This work finds, by PBEsol calculations with GPAW, the pressure for which the density of ZrHfC2O8 (I-4m2) equals 6.36 g/cm³ to within 0.01 g/cm³. We considered exclusively the values 0, 1.5, 3 and 6 GPa.

At 0 GPa, the initial calculation yields 6.32 g/cm³. Because pressure raises the density, a result that is too low points to 1.5 GPa as the next setting. This run gives 6.36 g/cm³. The result agrees with the target of 6.36 g/cm³ within the tolerance, and the search is complete.